Adjustment of the uniaxial stress of WMoS4 (P-6m2) by strain along [11-20] under uniaxial stress

The following runs, performed with optB88-vdW in SIESTA 5.4.2, seek the strain along [11-20] under uniaxial stress that brings the uniaxial stress of WMoS4 (P-6m2) to 3.85 GPa, with a tolerance of 0.40 GPa. Calculations are available only at the following settings: -2, -1, +1 and +2 %.

The search begins at -1 %, where the result is -2.16 GPa. So far the result is too low. It is known that more stretching needs more tensile stress. The search therefore moves to +1 %, which yields 2.00 GPa. The straight line defined by the last two runs meets the target at approximately +1.9 %. The next run is therefore made at +2 %, the nearest available setting, giving 3.83 GPa. The result is within the tolerance, so no further run is needed. In total, three runs were made.